It is to be determined which of 17 crystals that contain yttrium reaches a band gap of 1.4 eV, with a tolerance of 0.2 eV. The calculations are run one candidate at a time in GPAW, with PBE0@PBE. Prior to these calculations, the structures were relaxed with PBEsol.

Known values of mean atomic mass for all candidates are given in the following table.

| candidate | mean atomic mass (u) |
|---|---|
| YAlSe3 (Imma) | 71 |
| YTaO4 (C2/c) | 56 |
| Cs2NaYBr6 (Fm-3m) | 86 |
| YBi2ClO4 (P4/mmm) | 76 |
| YTlTe2 (R-3m) | 137 |
| Li2YBiS4 (C2/m) | 55 |
| YTlS2 (R-3m) | 89 |
| KYF4 (R-3m) | 34 |
| YAlInN3 (P3m1) | 45 |
| LaYO3 (P2/m) | 55 |
| YIn2N3 (Immm) | 60 |
| YNbO4 (P-4m2) | 41 |
| Y2InN3 (I4/mmm) | 56 |
| LaYAl2O6 (P4/mmm) | 38 |
| KYO2 (R-3m) | 40 |
| Li4YTaO6 (C2) | 33 |
| Y3AlGa2N6 (Cm) | 43 |

Previous calculations on crystals that contain yttrium mostly show a smaller band gap for those with a higher mean atomic mass. The search was guided accordingly.

First, KYF4 is tried, giving 10.2 eV.

The result is above the target. YTlTe2, whose mean atomic mass is higher (137 u), is calculated next, and 1.5 eV is obtained.

With this, the sought crystal is found, and no further candidates were calculated.